**Finding the biaxial strain in the (10-10) plane that gives Ta3V3GaGe (R3) a target density**

Here I determine, with PET-MAD-S 1.6 calculations in UPET 0.3.1, the biaxial strain in the (10-10) plane at which Ta3V3GaGe (R3) has a density of 11.367 g/cm³ within 0.020 g/cm³. I could only run the calculations at -1.5, -0.75, 0, +0.75 and +1.5 %.

My first run is at -0.75 % and yields 11.464 g/cm³. The value so far is too high. Since stretching a crystal usually lowers its density, I moved to +0.75 %, which gave 11.287 g/cm³. Drawing a straight line through the last two results, I expect the target at about +0.07 %. At 0 %, the nearest setting, I get 11.375 g/cm³. This result is within the tolerance, which ends the search after three runs.